**Looking through crystals of three elements for the target elastic constant C12**

Goal: find which of 10 crystals of three elements has an elastic constant C12 of 104 GPa, within 5 GPa. We calculate the elastic constant C12 one candidate at a time with PET-OMat-S in UPET 0.3.1. Below, the table gives each candidate with its volume per atom from earlier calculations.

\begin{tabular}{lr}
\hline
candidate & volume per atom (Å³) \\
\hline
HfNbN2 (P4/mmm) & 11.3 \\
ThAl8Ni4 (I4/mmm) & 14.9 \\
Fe2PCl (P-4m2) & 15.2 \\
CrMoN2 (P-3m1) & 9.3 \\
Fe5Co3Ni2 (P4/mmm) & 11.4 \\
Si4GeSn5 (R3m) & 28.2 \\
TiNbN2 (P-6m2) & 10.5 \\
InBSb2 (P-4m2) & 26.5 \\
NiAuSb2 (P-3m1) & 20.9 \\
B2SbP (P-4m2) & 14.8 \\
\hline
\end{tabular}

Within crystals of three elements, earlier results show that a larger volume per atom mostly means a lower elastic constant C12. The search relies on this rule for these crystals only.

First candidate: InBSb2. Its elastic constant C12 comes out at 38 GPa.

We need a higher value and turn to NiAuSb2, with a smaller volume per atom of 20.9 Å³. It returns 68 GPa.

We fit a straight line to the last two results and find a volume per atom of about 14.2 Å³. Among the rest, B2SbP (14.8 Å³) is nearest. It gives 32 GPa.

The value for B2SbP drifts away from the target. The volume per atom guides the search only in part, and we proceed. We need a higher value and turn to CrMoN2, with a smaller volume per atom of 9.3 Å³. It returns 101 GPa.

This is the crystal we want, and the search ends.